Finding the biaxial strain in the (001) plane that gives Ti2SiGe (Pmmm) a target mean nearest-neighbour distance

Goal: the biaxial strain in the (001) plane at which Ti2SiGe (Pmmm) has a mean nearest-neighbour distance of 2.5609 Å, within 0.0020 Å. Calculations with LDA in VASP. The settings are limited to -1.5, -1, -0.5 and 0 %.

Run 1, at 0 %, gives 2.6009 Å.
Value too high. Because stretching a crystal usually moves its atoms apart, the search moves to -1 %. Result: 2.5749 Å.
A straight line through the last two results points to about -1.54 %. -1.5 % is the nearest setting and gives 2.5619 Å.
That meets the target of 2.5609 Å within tolerance after three runs. Search complete.